The thickness of a film with (10-10) faces that gives AlSb (wurtzite) a chosen electron affinity

The task is to find a thickness of a film with (10-10) faces for AlSb (wurtzite). At that thickness of a film with (10-10) faces, the electron affinity should be 3.55 eV, within 0.01 eV. Calculations with HSE06@PBE in GPAW 26.7.0 answer this. The geometries were not relaxed in this step. They had been relaxed with PBE before. The settings at which a calculation may be performed are restricted to 3.8, 7.6, 11.4 and 15.2 Å.

A first calculation at 15.2 Å gives 3.58 eV. An end setting was tried first, and the value was too high. The remaining settings all lie on one side of it. Next comes 11.4 Å, which gives 3.55 eV. The target is 3.55 eV, and this is within the tolerance. We stop here.